## Which of the crystals that contain silver has the wanted Debye temperature

Which of 9 crystals that contain silver has a Debye temperature of 174.4 K, within 2.0 K? The Debye temperature is calculated for one candidate at a time, with r2SCAN in VASP. The mean atomic mass is known for all candidates. It is listed below.

```
candidate      structure  mean atomic mass (u)
HfBeAg2S4          I-42m                    66
AlCd2AgS4          I-42m                    61
In4CuAgAs2Te4       C222                   108
Ag2Te               Cmce                   114
GaAgSe2            I-42d                    84
AgBr           rock salt                    94
AgInTe2             R-3m                   119
ScGaAg2S4          I-42m                    57
TlAgTe              Pnma                   147
```

We choose candidates using a trend in earlier results for crystals that contain silver. In these, the Debye temperature is mostly lower when the mean atomic mass is higher. The first candidate is AlCd2AgS4. Its Debye temperature comes out at 244.9 K. The result is above the target. The next choice is AgInTe2, with a higher mean atomic mass of 119 u. It gives 184.7 K. Since the value is too high, we move to a higher mean atomic mass. The candidate is TlAgTe (147 u), which gives 128.6 K. The search ends without a match. From the results so far and the search rule, the wanted crystal should have a mean atomic mass between 119 u and 147 u. No untried candidate lies in that range. The closest result was that of AgInTe2, at 184.7 K.